Find, among 11 crystals of space group P3m1, one with a mean nearest-neighbour distance of 2.5119 Å within 0.0300 Å. Each candidate is calculated in turn with r2SCAN+D3(BJ)-ATM in the unnamed plane-wave code.

The table below lists the mean atomic mass of each candidate, known in advance.

```
candidate    mean atomic mass (u)
GaBPN                          31
TaWTeS3                        98
NbSiC2                         36
Zn8Te2Se3S3                    69
Sc3B5N8                        19
MgZn2SeS2                      50
InCuO2                         53
MgHg2SeS2                      95
InAgTeO                        92
SiSeS                          46
Si5SnC6                        28
```

For crystals of space group P3m1, earlier results show that those with a higher mean atomic mass mostly have a larger mean nearest-neighbour distance, so the choice follows mean atomic mass. The search begins with SiSeS, giving 2.3696 Å. To bring the value up, we choose a higher mean atomic mass. InCuO2 has 53 u and gives 2.0585 Å. The result for InCuO2 moved away from the target, against the rule of thumb, so mean atomic mass is not all that counts. The search goes on. Since the value is too low, TaWTeS3 follows, its mean atomic mass being higher at 98 u. It yields 2.4922 Å. This crystal meets the tolerance and ends the search.